Target: a bulk modulus of 103.9 GPa for Zr (hcp), within 0.7 GPa. Setting: pressure. Method: PBEsol in VASP. Calculations are available only at 0, 1.5, 3 and 4.5 GPa.

A first run at 4.5 GPa yields 112.5 GPa. The search began at an end of the available settings. That result exceeds the target. The next candidate is 1.5 GPa, on the only side left. It yields 103.5 GPa.

The target is reached within the tolerance. In total, two runs were made. An interpolation between the runs places exactly 103.9 GPa at about 1.63 GPa.